For Al2Ru (Fddd), we look for the biaxial strain in the (100) plane at which the minimum optical phonon frequency comes to 122.2 cm⁻¹, within 0.5 cm⁻¹. Each run is a calculation with MACE-MPA-0 in MACE. Calculations are available only at the following settings: -1, -0.5, 0, +0.5 and +1 %.

At -0.5 %, the first calculation gives 130.3 cm⁻¹. Too high, then. One result alone does not show the direction, so the next run is at +0.5 %. The result is 125.6 cm⁻¹. A linear estimate from the last two runs puts the target at about +1.22 %. The nearest setting we can use is +1 %, and it gives 122.3 cm⁻¹. That is close enough to 122.2 cm⁻¹, and the search stops after three runs.